Finding the pressure that gives Mg2C3 (Pnnm) a target refractive index at 193 nm

Using mTASK in VASP, we looked for the pressure at which the refractive index at 193 nm of Mg2C3 (Pnnm) equals 1.60 to within 0.02. The crystal structures used here had been relaxed beforehand with HSE06. Because runs can only be done at 0, 3, 6 and 12 GPa, the question has to be settled at one of these settings.

At 0 GPa, the first calculation yields 1.37.

Since the extreme setting we began with gave a value that was too low, the search could only proceed in one direction. Running 6 GPa next gave 1.60. With that, the result sits within the tolerance of the target, and the search closes after two runs.